The task: find one of 11 crystals that contain silicon whose maximum zone-centre phonon frequency without LO shift is 343.6 cm⁻¹, within 20.0 cm⁻¹. We calculate candidates one by one with SevenNet-0 in SevenNet 0.13.0. The mean atomic mass of every candidate is already known. The table lists it.

```
candidate,mean atomic mass (u)
TaSi4Ge5 (I-4m2),66
Co3W3Si2Ge (P-62m),95
Zr3Co3SiGe2 (P-6),69
SnSiO4 (C222_1),35
HfZn2SiO6 (P2_1/c),43
HfTaSi2Ge2 (C2),93
Zr2SiGeO8 (I-4m2),34
Si3Ge (P2/m),39
TiWSi4 (Amm2),57
La2PdSiO6 (P4/mmm),51
Si7SnC8 (Pm),26
```

Earlier data on crystals that contain silicon show a trend. Those with a higher mean atomic mass mostly have a lower maximum zone-centre phonon frequency without LO shift. We let this trend guide the search.

Zr2SiGeO8 goes first. It gives 923.6 cm⁻¹. This is too high. So we pick a crystal with a higher mean atomic mass: Zr3Co3SiGe2, with 69 u. It gives 318.7 cm⁻¹. Fit a straight line to the last two results. The target sits at a mean atomic mass of about 68 u. TaSi4Ge5, with 66 u, is the best match left and yields 341.4 cm⁻¹. That matches the target of 343.6 cm⁻¹, and we stop here after three runs.